## Exercise: screening crystals of three elements for a target band gap

Exercise: search 11 crystals of three elements for a band gap of 1.824 eV. The tolerance is 0.200 eV. We calculate one candidate at a time with HSE06 in VASP. Before these calculations, all structures had been relaxed with PBEsol. The mean atomic mass of each candidate is already known. It is listed below.

\begin{tabular}{lrr}
\hline
candidate & structure & mean atomic mass (u) \\
\hline
LiAgTe & half-Heusler & 81 \\
GaInP2 & R3m & 62 \\
KTlO & C2/m & 86 \\
SnBi2Te4 & I-4m2 & 150 \\
ScAlO3 & P6\_3/mmc & 24 \\
LiCdAs & half-Heusler & 65 \\
ScInO3 & R3m & 42 \\
MgCdF4 & Cmmm & 35 \\
Mg2TeSe & P-4m2 & 64 \\
Li4NF & I4\_1/a & 10 \\
CaAs2O6 & P-31m & 32 \\
\hline
\end{tabular}

We can use a trend found in earlier results for crystals of three elements. In these crystals, the band gap is mostly smaller where the mean atomic mass is higher. That guides our choice.

Step 1: calculate SnBi2Te4. The result is 0.000 eV.

This is too low. So we choose a crystal with a lower mean atomic mass: KTlO, with 86 u. It gives 1.851 eV.

This is within the tolerance. So this crystal is the one we were looking for.